The aim is to find the share of Pb replaced by Ge at which the volume per atom of BaPb3 (R-3m) reaches 24.40 Å³, within 0.40 Å³. This is determined with PET-OMAD-S calculations in UPET 0.3.1. Runs are available at 0, 22.2, 66.7, 77.8 and 100 % and at no intermediate or further settings.

The first calculation is done at 66.7 % and gives 27.43 Å³. Because the value is too high and one point does not give the direction, the next run is at 0 %. The result is 32.65 Å³. The wrong direction was chosen in the last step, so the next setting is 77.8 %. It gives 26.45 Å³. The last step did not go far enough, although the direction was correct. The run at 100 % gives 24.23 Å³. Since this is close enough to 24.40 Å³, the search is complete.